This search runs through 10 films that contain niobium, one calculation at a time, until one has a density of states near the Fermi level of 0.78 states/eV per atom, within 0.01 states/eV per atom. All calculations use PBEsol in the unnamed code. Earlier calculations already provide the mean nearest-neighbour distance of each candidate, as listed below.

| candidate | crystal structure | film | mean nearest-neighbour distance (Å) |
|---|---|---|---|
| NbWSi(001) | – | 10 Å, Si at the surface | 2.6095 |
| ZrNbN2(11-20) | P-6m2 | 7.6 Å | 2.1164 |
| NbVC2(11-20) | P-6m2 | 7.3 Å | 2.0199 |
| Ta2Nb3CN4(110) | I4/mmm | 8.8 Å | 2.1458 |
| TiTaNb2C4(110) | P4mm | 4.4 Å | 2.1261 |
| NbNiGe2(101) | P4/nmm | 10.1 Å | 2.4764 |
| Nb8In(100) | I4/mmm | 19.7 Å | 2.7708 |
| Nb2Al3Cu(10-10) | P6_3/mmc | 13.3 Å | 2.5877 |
| TaNbN(11-20) | P3m1 | 7.7 Å | 2.0823 |
| TiNbSi4(010) | Amm2 | 5.3 Å | 2.4845 |

In earlier results for films that contain niobium, the mean nearest-neighbour distance and the density of states near the Fermi level have mostly risen together, so that a larger mean nearest-neighbour distance meant a higher density of states near the Fermi level. The search follows this trend.

We start with TaNbN(11-20). Its density of states near the Fermi level is 0.62 states/eV per atom. Too low, so we move to a larger mean nearest-neighbour distance. The choice is NbNiGe2(101), whose mean nearest-neighbour distance is 2.4764 Å, and its result is 0.78 states/eV per atom. This is close enough to the target of 0.78 states/eV per atom, so this crystal is the one the search was looking for, found after two runs.